Search among crystals with the Heusler structure that contain gold for a specified Grüneisen parameter

Using VASP with PBEsol, 9 crystals with the Heusler structure that contain gold are screened one at a time for a Grüneisen parameter of 2.11, within 0.02. Below are the candidates with their formation energy, obtained in earlier calculations.

```json
[
  {"candidate": "ScAlAu2", "formation energy (eV/atom)": -0.7428},
  {"candidate": "MgScAu2", "formation energy (eV/atom)": -0.7663},
  {"candidate": "Y2AgAu", "formation energy (eV/atom)": -0.6122},
  {"candidate": "TiAlAu2", "formation energy (eV/atom)": -0.4847},
  {"candidate": "ScInAu2", "formation energy (eV/atom)": -0.6648},
  {"candidate": "HfAlAu2", "formation energy (eV/atom)": -0.5528},
  {"candidate": "YInAu2", "formation energy (eV/atom)": -0.7407},
  {"candidate": "HfInAu2", "formation energy (eV/atom)": -0.4434},
  {"candidate": "Zn2AgAu", "formation energy (eV/atom)": -0.1643}
]
```

Guided by earlier results for crystals with the Heusler structure that contain gold, where a higher formation energy mostly came with a larger Grüneisen parameter, the search picks candidates accordingly.

A first calculation for ScAlAu2 returns 2.56. That is too high, so a crystal with a lower formation energy is next: MgScAu2, with a formation energy of −0.7663 eV/atom. It gives 2.12. Since this crystal fits, the search stops after two runs.